## Screening of crystals that contain manganese for a set density

Which of 9 crystals that contain manganese has a density of 8.853 g/cm³, within 0.300 g/cm³? The density is calculated with SevenNet-l3i5 in SevenNet 0.13.0, one candidate at a time. The mean atomic mass of each candidate is already known and is listed below.

| candidate | mean atomic mass (u) |
|---|---|
| Mn2Ag3Pd3 (I4mm) | 94 |
| MnPtGe (P6_3/mmc) | 108 |
| Ta2MnFe (P4/mmm) | 118 |
| Mn2Ni5Pt (P4/mmm) | 75 |
| MnCrO4 (Cmmm) | 28 |
| Rb2MnHgF6 (Fm-3m) | 54 |
| MnFe2 (CdI2 type) | 56 |
| MnCo2WP2 (Pmn2_1) | 70 |
| MnSeO4 (Cmcm) | 33 |

Among crystals that contain manganese, a higher mean atomic mass has mostly gone with a higher density in earlier results. The search uses this as a guide.

For the first candidate, Ta2MnFe, the result is 13.965 g/cm³.

MnCo2WP2 follows, as its mean atomic mass of 70 u is lower and the last result was too high. The result is 9.842 g/cm³.

Using a straight line through the last two results, the target mean atomic mass is about 58 u. Among the remaining candidates MnFe2 is closest, at 56 u, and yields 8.203 g/cm³.

After three runs, no crystal matching the target of 8.853 g/cm³ was found. The results and the search rule place the required mean atomic mass between 56 u and 70 u. No remaining candidate lies in this interval. Closest so far: MnFe2, with 8.203 g/cm³.